Share of Br replaced by Cl as a control on the mean nearest-neighbour distance of LiBr (rock salt)

Using PBEsol in Quantum ESPRESSO, the share of Br replaced by Cl is varied until the mean nearest-neighbour distance of LiBr (rock salt) lies within 0.01 Å of 2.53 Å. Only the settings 0, 25, 50, 75 and 100 % were available for the runs.

At 0 %, the first run yields 2.71 Å.

Starting at the edge of the range produced a result that was too high. The search therefore continues on the one remaining side with 25 %, for which the calculation gives 2.67 Å.

Further along in the same direction, the run at 50 % gives 2.62 Å.

According to a straight line through the two latest runs, the target should be met near 95 %. The nearest setting, 100 %, gives 2.53 Å.

Here the target of 2.53 Å is met within the tolerance, after four runs in total.